Goal: an effective electron mass of 1.706 mₑ, within 0.030 mₑ. Candidates: 9 crystals of three elements. Method: mBJ in VASP 6.6.1, one candidate per run. All structures had been relaxed with PBE first. That is a different method from the one used here.

Each candidate has a known minimum direct gap from earlier calculations. See the table.

```
candidate         minimum direct gap (eV)
YAlN2 (P3m1)                        3.563
Al7GaN8 (P3m1)                      4.378
Zn2PbO4 (spinel)                    0.702
MgZn6O7 (Imm2)                      2.708
MgSnN2 (P3m1)                       0.600
ZrHf3O8 (P-4m2)                     5.405
SnSiO4 (C2)                         4.599
ScInN2 (C2/m)                       2.972
Hg2B2O5 (P-1)                       4.171
```

We choose by minimum direct gap. For crystals of three elements, a larger minimum direct gap has mostly gone with a larger effective electron mass. YAlN2 is calculated first. Its effective electron mass is 0.320 mₑ. This is too low, so we need a larger minimum direct gap. ZrHf3O8 has 5.405 eV. Its result is 1.721 mₑ. So this is the crystal we wanted. It meets 1.706 mₑ.